**A search of films with (010) faces by ionisation energy**

I used AM05 in SIESTA 5.4.2 to find which of 10 films with (010) faces reaches an ionisation energy of 4.441 eV. The tolerance was 0.080 eV, and each run covered one candidate. The geometries come from an earlier relaxation with r2SCAN. That is not the method behind the values here. I looked up the band gap for each candidate in earlier calculations. The table below lists them.

```
candidate       crystal structure              film  band gap (eV)
Si2Ge3Sn(010)                Imm2  18.2 Å, H-capped            0.6
ZrTiO4(010)                P2_1/m             5.8 Å            4.0
Y2Si2O7(010)               P2_1/c            10.8 Å            4.4
Al4GaSb5(010)                Imm2            10.9 Å            0.6
ZnSiAsP(010)                   Cc             7.7 Å            0.8
LiBO2(010)                 P2_1/c             6.6 Å            5.7
Ge2Sb2Te5(010)                 Cm            12.0 Å            0.5
OsP2(010)                    Pnnm            17.7 Å            0.6
Ta2O5(010)                   Pmmn            19.5 Å            0.9
Pb3TeSe2(010)                C2/c            13.2 Å            0.8
```

Among films with (010) faces, a larger band gap mostly goes with a higher ionisation energy. That is what earlier results show. It guided my choice here. I started with Pb3TeSe2(010), which gives 4.640 eV. That is too high. So the next candidate has a smaller band gap: Ge2Sb2Te5(010), at 0.5 eV. It gives 4.445 eV. That settles it, after two runs in total.